The task is to identify which of 8 crystals of space group Cm that contain phosphorus has a band gap of 1.168 eV within 0.070 eV. Candidates are calculated one after another with SCAN, using GPAW 26.7.0. All calculations were performed on structures previously relaxed with r2SCAN.

The candidates are listed below together with their mean atomic masses, which are known in advance.

\begin{tabular}{lr}
\hline
candidate & mean atomic mass (u) \\
\hline
Al3GaIn2As3P3 & 58.17 \\
In6SbAs3P2 & 91.45 \\
GaIn4Sb3P2 & 95.62 \\
Al3As2P & 43.63 \\
Ga2SbAs2P & 73.67 \\
Ga6As5P & 68.66 \\
In5AsP4 & 77.29 \\
GaB3P4 & 28.26 \\
\hline
\end{tabular}

The choice of the next candidate was guided by earlier results for crystals of space group Cm that contain phosphorus, according to which the band gap mostly falls as the mean atomic mass rises. The first candidate is Al3GaIn2As3P3, for which a band gap of 1.705 eV is obtained. Since the value is too high, the search moves to a higher mean atomic mass. For In5AsP4, with 77.29 u, 0.671 eV is obtained. Based on a straight line through the last two values, the target lies at a mean atomic mass of approximately 68.10 u. The closest candidate not yet calculated is Ga6As5P, at 68.66 u, and its result is 1.029 eV. The search for a crystal with 1.168 eV was ended after three runs. The results indicate that such a crystal should have a mean atomic mass between 58.17 u and 68.66 u, yet the untried candidates all lie outside this range. The closest result is that of Ga6As5P, 1.029 eV.